The aim is to find the biaxial strain in the (0001) plane at which the band gap of SiC (P6_3mc) reaches 2.227 eV, within 0.010 eV. Calculations with PBE in VASP 6.6.1 are used. Calculations are available only at -2.4, -1.6, -0.8 and 0 %.

The first run, at -2.4 %, gives 2.018 eV. With the value of the first run too low at the extreme setting, the search can proceed in one direction only. It continues with -0.8 %, giving 2.164 eV. A linear estimate from the last two runs gives about -0.11 %. The closest setting available is 0 %, which yields 2.223 eV. This satisfies the target within tolerance, and the search ends.